# Finding the strain along [110] under uniaxial stress that gives SnPbTeSe (P4/mmm) the wanted density

Problem: at which strain along [110] under uniaxial stress does the density of SnPbTeSe (P4/mmm) reach 7.495 g/cm³, to within 0.010 g/cm³? We answer this with LDA calculations in Quantum ESPRESSO. Keep in mind that calculations are available only at -2, -1, 0, +1 and +2 %, so the answer has to be one of these settings.

The first run, at 0 %, gives 7.569 g/cm³.

So far the result is too high. Recall that stretching a crystal usually lowers its density. Following that, we try +2 % next and obtain 7.433 g/cm³.

From the last two runs, a linear estimate gives roughly +1.1 %. The closest available choice is +1 %, where we find 7.500 g/cm³.

That is within the tolerance, which ends the search after three runs.